Adjusting thickness of a film with (110) faces to reach a target surface energy in CdGeAs2 (I-42d)

For CdGeAs2 (I-42d), the thickness of a film with (110) faces is varied until the surface energy comes to 0.591 J/m² within 0.004 J/m², with each run calculated by PBEsol in GPAW 26.7.0. At present, the calculations can be carried out at 4.2, 8.4, 12.6 and 16.8 Å only.

Starting at 4.2 Å, the calculation gives 0.494 J/m². Too low at the extreme setting means the remaining settings are all on one side. The next run uses 8.4 Å and returns 0.575 J/m². Since the value moved the right way but fell short, 16.8 Å is tried next, with a result of 0.589 J/m². Being within the tolerance, this result concludes the search.

In the table that follows, each run described so far is listed in the order in which it was made.

| thickness (Å) | surface energy (J/m²) |
|---|---|
| 4.2 | 0.494 |
| 8.4 | 0.575 |
| 16.8 | 0.589 |